Status of the search among crystals of four elements for a wanted volume per atom

My aim is a crystal among 11 crystals of four elements with a volume per atom of 10.5 Å³, give or take 0.9 Å³. I run PET-OMat-S calculations in UPET 0.3.1 for one candidate after another.

The candidates are listed below with their known values of mean atomic mass.

| candidate | structure | mean atomic mass (u) |
|---|---|---|
| KLaTi2O6 | P4/mmm | 37 |
| Ti3V3Al2C4 | P3m1 | 33 |
| Co2Pd2SiGe | P-6m2 | 72 |
| Al2SiGeO7 | Cm | 24 |
| Al6BiSbAs4 | C222 | 66 |
| TlFeAg2S4 | I-4 | 76 |
| GaIn7Sb7As | Cm | 113 |
| TiAl2BiO6 | R3 | 41 |
| CaCdPCl | Pmm2 | 55 |
| La2MgP2Te | P-6m2 | 82 |
| Ti6AlGaC2 | P4/mmm | 41 |

Earlier results for crystals of four elements show that those with a higher mean atomic mass mostly have a larger volume per atom, and I used this to guide my choice.

First I calculated Ti6AlGaC2, and the volume per atom is 14.5 Å³. Since the result is too high, I moved to Ti3V3Al2C4, whose mean atomic mass is lower at 33 u. The result is 11.9 Å³. Drawing a straight line through the two latest results suggests a mean atomic mass of roughly 29 u. The closest remaining crystal is Al2SiGeO7, at 24 u, which yields 10.8 Å³. I therefore ended the search here, since this is the crystal I set out to find.